Finding the share of Y replaced by Al that gives Y3InN4 (Pmmm) a chosen volume per atom

Calculations with PBEsol in VASP 6.6.1 are used to answer one question: at which share of Y replaced by Al does Y3InN4 (Pmmm) reach a volume per atom of 11.267 Å³, within 0.200 Å³? The choice is restricted. Runs are possible at 0, 33.3, 66.7 and 100 %, and not at values in between.

The first run, at 100 %, gives 9.476 Å³. The opening run, at one extreme of the settings, fell short of the target. Because of this, only settings on one side are left. We try 33.3 % next and obtain 12.481 Å³. From the last two points, a straight line predicts the target at roughly 60 %. At 66.7 %, the nearest available setting, we get 11.290 Å³. That is close enough to 11.267 Å³, and we can stop here.